## Tuning the minimum direct gap of ZrHfO4 (Pmmn) through the strain along [010] under uniaxial stress

The aim of this part of the work was to locate the strain along [010] under uniaxial stress for which the minimum direct gap of ZrHfO4 (Pmmn) equals 4.105 eV within a tolerance of 0.006 eV. The calculations were carried out with PBE in GPAW. Since runs are possible only at 0, +1, +2 and +3 %, the answer is restricted to these values.

Starting at +3 %, we obtain 4.071 eV. With the first run at the edge of the range giving too low a value, the search could continue in one direction only, and the run at +1 % then gave 4.152 eV.

From a linear estimate through the previous two runs, the target should lie at about +2.2 %. The closest setting that can be used is +2 %, and it gives 4.109 eV. This value lies within the tolerance, so the search was complete after three runs.